Finding the strain along [0001] under uniaxial stress that gives B2SbP (R3m) the minimum direct gap I want

The question is at which strain along [0001] under uniaxial stress the minimum direct gap of B2SbP (R3m) reaches 1.46 eV, within 0.01 eV, and PBEsol calculations in VASP 6.6.1 are used to find it. The calculations can only be done at -3, -1.5, 0 and +1.5 %, not at values in between.

Starting at -3 %, the calculation yields 1.41 eV. The first run used the setting at the very end of the range, and its result was too low, so the search continued with the settings on the only side left, beginning with 0 %. It gave 1.50 eV.

Following a linear estimate based on the last two runs, the target lies near -1.3 %. The nearest available choice, -1.5 %, gives 1.46 eV. That falls within the tolerance, so no further runs are needed.